Goal: find, among 9 films with (001) faces, a crystal whose ionisation energy is within 0.090 eV of 4.161 eV. The ionisation energy of each candidate is calculated separately with PBE in VASP. Values of mean nearest-neighbour distance from earlier calculations are available for all candidates and are shown in the following table.

```json
[
  {"candidate": "ZrTiO4(001)", "crystal structure": "P2/c", "film": "10.3 Å", "mean nearest-neighbour distance (Å)": 1.940},
  {"candidate": "SnSe(001)", "crystal structure": "rock salt", "film": "6.0 Å", "mean nearest-neighbour distance (Å)": 2.726},
  {"candidate": "BaO2(001)", "crystal structure": "I4/mmm", "film": "6.9 Å", "mean nearest-neighbour distance (Å)": 1.893},
  {"candidate": "ScAlO3(001)", "crystal structure": "C2/m", "film": "12.8 Å", "mean nearest-neighbour distance (Å)": 1.933},
  {"candidate": "SiO2(001)", "crystal structure": "P4_12_12", "film": "8.9 Å", "mean nearest-neighbour distance (Å)": 1.596},
  {"candidate": "TaAlO4(001)", "crystal structure": "P2/c", "film": "7.4 Å", "mean nearest-neighbour distance (Å)": 1.877},
  {"candidate": "RuTe2(001)", "crystal structure": "Pa-3", "film": "9.7 Å", "mean nearest-neighbour distance (Å)": 2.592},
  {"candidate": "TlCl(001)", "crystal structure": "rock salt", "film": "16.3 Å", "mean nearest-neighbour distance (Å)": 3.142},
  {"candidate": "ZnS2(001)", "crystal structure": "Pa-3", "film": "9.0 Å", "mean nearest-neighbour distance (Å)": 2.209}
]
```

Earlier results show a trend for films with (001) faces. Those whose mean nearest-neighbour distance is larger mostly have a lower ionisation energy, and this guides the selection.

First, BaO2(001) is calculated. Its ionisation energy is 4.394 eV. To bring the value down, ScAlO3(001) is chosen for its larger mean nearest-neighbour distance of 1.933 Å. It yields 6.046 eV. Against expectation, ScAlO3(001) moves the result away from the target. The mean nearest-neighbour distance is therefore not the only factor, and further candidates follow. Since the value is above the target, the next candidate has a larger mean nearest-neighbour distance: SnSe(001) at 2.726 Å, giving 4.163 eV. The search therefore ends: this is the crystal sought.